Finding the biaxial strain in the (001) plane that gives Co3NiSi8 (Cmmm) a chosen mean nearest-neighbour distance

The question for Co3NiSi8 (Cmmm) is at which biaxial strain in the (001) plane its mean nearest-neighbour distance reaches 2.2545 Å, within 0.0020 Å. We answer it with LDA calculations in CP2K. It is worth keeping in mind that the runs are limited to a fixed set of settings, namely -2.4, -1.6, -0.8 and 0 %.

Our first run is at 0 %. It gives 2.2765 Å.

As stretching a crystal usually moves its atoms apart, and the present value is too high, the search moves towards −1.6 %. With this setting we obtain 2.2546 Å. With this value inside the tolerance, the search is complete after two runs.